**Search among crystals that contain silicon for a target density**

Which of 12 crystals that contain silicon has a density of 8.614 g/cm³, within 0.200 g/cm³? Candidates were calculated one at a time with MACE-MPA-0 in MACE. For all candidates the mean atomic mass was known in advance:

```
candidate           mean atomic mass (u)
SmHfSi (I4/mmm)                      119
Cu12SiGeSn2 (Fmm2)                    69
Si6SnC7 (R3m)                         27
Rb4SiO4 (P-1)                         48
Co3NiSi8 (Cmmm)                       38
Si7Ge5 (Cm)                           47
CdSiGeSnO7 (P1)                       40
CaFe2Si4O12 (C2)                      24
FeSiGe (Fmmm)                         52
Ta3SiGe4 (P-43m)                     108
Ni3PdSi8 (Cmmm)                       42
Nb2CrSi6 (C222)                       45
```

The candidates were ordered using earlier results for crystals that contain silicon: in those, a higher mean atomic mass mostly meant a higher density.

First, Nb2CrSi6 was calculated: 5.413 g/cm³.

Since the value fell short of the target, Ta3SiGe4, with its higher mean atomic mass of 108 u, was taken next, giving 7.585 g/cm³.

This was too low, so a crystal with a higher mean atomic mass came next: SmHfSi, whose mean atomic mass was 119 u. It gave 8.546 g/cm³.

This crystal met the target within the tolerance, so the search ended here.